## Which strain along [1-100] under uniaxial stress brings NiPtTe2 (P-3m1) to the wanted transverse strain

I searched for the strain along [1-100] under uniaxial stress at which the transverse strain of NiPtTe2 (P-3m1) is 0.3 %, give or take 0.1 %, using PBE in CP2K 2026.2. Keep in mind that the calculations can only be done at -1.5, -0.75, +0.75 and +1.5 %.

The run at +0.75 % came first, with −0.3 %. With the current value too low, and given that a crystal that is stretched in one direction usually shrinks across it, the sensible next step was −1.5 %. It produced 0.6 %. From a linear estimate through the last two runs, the target should be at about −0.75 %. At −0.75 %, the nearest available setting, the result was 0.3 %. With that, the target of 0.3 % is met within the tolerance, and the search is done.